Which of these 15 crystals that contain phosphorus has an effective hole mass of 0.090 mₑ, within 0.010 mₑ? We calculate the effective hole mass one candidate at a time with PBE in CP2K.

We already have the minimum direct gap for all candidates from earlier work, as follows.

```
candidate           minimum direct gap (eV)
Al4Ga3As3P4 (R3m)                       1.1
Al3AsP2 (P3m1)                          2.3
AlGa2P3 (C222)                          1.8
AlGa2As2P (I-4m2)                       1.0
ScAlP2 (R3m)                            1.9
B4PN3 (Cm)                              2.1
InBSbP (R3m)                            0.6
Al5SbAs2P2 (I-4m2)                      1.1
Ga4InP5 (R3m)                           0.9
Ga5As3P2 (R3m)                          0.5
AlIn2AsP2 (Imm2)                        0.8
GaIn4P5 (Imm2)                          0.5
YGa7P8 (P3m1)                           1.0
PtP2 (Pa-3)                             1.5
Al4In3As3P4 (R3m)                       0.7
```

Earlier results for crystals that contain phosphorus show that those with a larger minimum direct gap mostly have a larger effective hole mass. We use this to guide the choice.

Our first calculation, for Ga4InP5, gives 0.217 mₑ. The result is above the target, so the next pick has a smaller minimum direct gap. That is Ga5As3P2, with 0.5 eV, and it gives 0.090 mₑ. So this is the crystal we were looking for, and the search ends after two runs.